Among 10 crystals of space group P-42_1m, we look for a volume per atom of 17.2 Å³, within 0.5 Å³, by computing one candidate at a time with PBEsol in VASP. All candidates come with a known mean atomic mass, given in the following table.

```
candidate   mean atomic mass (u)
VAlO4                         24
TiVO4                         27
NbVO4                         35
Cu3Se2                        70
BaTe2S                       106
MgS3                          30
AlPO4                         20
Sr2MgSn2O7                    46
Sr2MgPb2O7                    60
Ta2PdO6                       63
```

Among crystals of space group P-42_1m, earlier results indicate that the mean atomic mass and the volume per atom mostly rise together, with a higher mean atomic mass pointing to a larger volume per atom. This guides the search.

Ta2PdO6 comes first, with a calculated volume per atom of 11.9 Å³. Since the result is too low, the next candidate has a higher mean atomic mass. Cu3Se2 (70 u) gives 16.9 Å³. The value matches the target of 17.2 Å³ within the tolerance, so this crystal ends the search after two runs.